To find where the density of BaPb (Cmcm) equals 6.717 g/cm³ within 0.010 g/cm³, we vary the share of Ba replaced by Sr and calculate each setting with PBE in Quantum ESPRESSO. We compute this quantity only at 0, 25, 50, 75 and 100 %.

The first run, at 0 %, gives 6.739 g/cm³.
Because the first run sits at an extreme setting and its value exceeds the target, every remaining candidate lies on one side. The next run uses 50 % and yields 6.637 g/cm³.
We place the next run at 25 %, between 0 % and 50 %, whose results bracket the target, and obtain 6.686 g/cm³.
Neither 0 % nor 25 % yields a result within the tolerance, although the target of 6.717 g/cm³ lies between them. We report 0 % as the closest, with 6.739 g/cm³, and a straight line through both results meets the target at about 10 %.